**Which of the crystals of space group P6_3mc has the bulk modulus we want**

Among 10 crystals of space group P6_3mc, which one has a bulk modulus of 69 GPa, within 5 GPa? We calculate the bulk modulus one candidate at a time with r2SCAN in the unnamed plane-wave code.

Earlier calculations provide the volume per atom for all of the candidates, collected in this table:

| candidate | volume per atom (Å³) |
|---|---|
| LiZnGe | 16.23 |
| MoSiC2 | 11.62 |
| Zn2CdO3 | 13.17 |
| Ga2InN3 | 12.73 |
| Zn2CdTe3 | 30.74 |
| AlGaInP3 | 22.13 |
| La4CdS6O | 22.76 |
| Zn2CdS3 | 21.41 |
| ZnO | 11.80 |
| CaCdGeP2 | 23.33 |

For crystals of space group P6_3mc, earlier results show that the volume per atom and the bulk modulus mostly move in opposite directions, with a larger volume per atom going along with a lower bulk modulus, and that guides the search.

The first calculation is for Zn2CdTe3, and the result is 45 GPa. Since that is too low, CaCdGeP2, with a smaller volume per atom of 23.33 Å³, is next. Result: 56 GPa. A straight line through the last two results puts the target at a volume per atom of about 14.57 Å³. Among the candidates left, Zn2CdO3 comes nearest with 13.17 Å³, and it gives 129 GPa. Drawing a straight line through the last two points, the target should sit near a volume per atom of 21.52 Å³. The closest remaining candidate is Zn2CdS3, at 21.41 Å³, which gives 70 GPa. This is the one we wanted, and the search ends after four runs.